Among 10 films with (001) faces that contain sulfur, one with a work function within 0.060 eV of 5.366 eV is sought. Calculations are performed with PBE in the unnamed plane-wave code for a single candidate at a time. Earlier calculations provide the mean nearest-neighbour distance for every candidate, as given in the following table.

```
candidate     crystal structure                    film  mean nearest-neighbour distance (Å)
TaTeS(001)                F-43m                   5.3 Å                                 2.54
RuS2(001)                  Pnnm                   3.6 Å                                 2.21
Ti3Se2S(001)                  –   9 Å, S at the surface                                 2.51
NbPS(001)                  Immm                  18.0 Å                                 2.47
YbS(001)              rock salt                  17.0 Å                                 2.76
TeS2(001)                     –  10 Å, S at the surface                                 2.58
Pb3Se2S(001)               Immm                   6.5 Å                                 2.98
GaMo4S8(001)              F-43m                  14.7 Å                                 2.33
S(001)                     Cmmm                   7.7 Å                                 2.36
CoMo2S4(001)               C2/m                  16.1 Å                                 2.28
```

For films with (001) faces that contain sulfur, earlier results indicate that the work function is mostly smaller where the mean nearest-neighbour distance is larger. This trend is used to choose the next candidate. NbPS(001) is calculated first. Its work function is 5.132 eV. This is too low, so a crystal with a smaller mean nearest-neighbour distance is taken next. The choice is S(001), with a mean nearest-neighbour distance of 2.36 Å, and it gives 4.728 eV. With S(001), the result moves in the opposite direction to that suggested by the rule of thumb. The mean nearest-neighbour distance is clearly not all that counts, and the search continues with the remaining candidates. Since the result is too low, the search moves to a smaller mean nearest-neighbour distance. The candidate RuS2(001), whose mean nearest-neighbour distance is 2.21 Å, gives 5.331 eV. This result matches the target within the tolerance, so the crystal is the one being looked for. The search required three runs.